# Finding a match for a specified ionisation energy among sheets that contain chlorine

We searched among 10 sheets that contain chlorine for one with an ionisation energy of 8.27 eV, within 0.07 eV, calculating the ionisation energy with LDA in CP2K 2026.2 for one candidate at a time. The table below lists the band gap of each candidate, as known from earlier calculations.

| candidate | band gap (eV) |
|---|---|
| TiPbI3Cl3 | 1.2 |
| ZnCdBr2Cl2 | 3.5 |
| AlCl3 | 5.5 |
| CdBiClO2 | 3.1 |
| CrCl3 | 1.7 |
| InCl3 | 3.9 |
| ZrCl2 | 0.5 |
| ScAlCl6 | 3.8 |
| BiSbCl6 | 2.7 |
| MgCl2 | 5.9 |

Since earlier results for sheets that contain chlorine show that a higher ionisation energy is mostly found where the band gap is larger, the search was directed accordingly.

We began with CrCl3, for which the calculation yields 6.48 eV.

As the value lies below the target, the search continued with InCl3, which has a larger band gap of 3.9 eV and gives 8.25 eV.

This candidate is accordingly the crystal in question, which brought the search to an end.